# Search over strain along [001] under uniaxial stress for a target volume per atom in La4BiSb3 (Pm-3m)

At what strain along [001] under uniaxial stress does the volume per atom of La4BiSb3 (Pm-3m) come to 35.38 Å³, within 0.03 Å³? To answer this, we carried out SevenNet-0 calculations with SevenNet. Only the settings -2.25, -1.5, -0.75 and 0 % are accessible in these calculations.

Starting at 0 %, we obtain 35.53 Å³.

Our value is too high. We know that stretching a crystal usually gives it more volume, so the next setting to try is -0.75 %, and it yields 35.36 Å³.

This is within the tolerance, so the search is complete.